Target: Young's modulus = 35.8 GPa ± 2.0 GPa. Candidates: 10 crystals of space group P-43m that contain selenium. Method: PET-MAD-S 1.6 in UPET 0.3.1, one candidate per run. The table lists the volume per atom of each candidate as obtained in earlier calculations.

\begin{tabular}{lr}
\hline
candidate & volume per atom (Å³) \\
\hline
Y4P2Se3 & 32.01 \\
Cd4Te3Se & 33.62 \\
Cd4Se3S & 27.92 \\
Zn4SeS3 & 20.36 \\
Hg4SeS3 & 27.04 \\
Zn4TeSe3 & 24.13 \\
Cd4SeS3 & 26.20 \\
Cs4SeS4 & 37.79 \\
Na5Ag3Se4 & 23.70 \\
Na3Ag5Se4 & 22.83 \\
\hline
\end{tabular}

Rule from earlier results, limited to crystals of space group P-43m that contain selenium: a larger volume per atom mostly goes with a lower Young's modulus. This rule guides the choice. The first run, on Cd4SeS3, yields 40.1 GPa. The value is above the target, which calls for a larger volume per atom. Hg4SeS3, at 27.04 Å³, gives 34.4 GPa. This is the crystal sought. The search is complete after two runs.